The question is at which strain along [1-100] under uniaxial stress the transverse strain of TiHgO3 (R-3c) reaches -0.3 %, within 0.1 %. This is answered by calculations with PBEsol in VASP. Calculations can be carried out at -2, -1, +1 and +2 % only.

A first calculation was made at -2 %, giving 0.7 %. The value so far is too high. Since a crystal that is stretched in one direction usually shrinks across it, the next run uses +1 %, which gives -0.3 %. With this, the tolerance is satisfied and the search was stopped.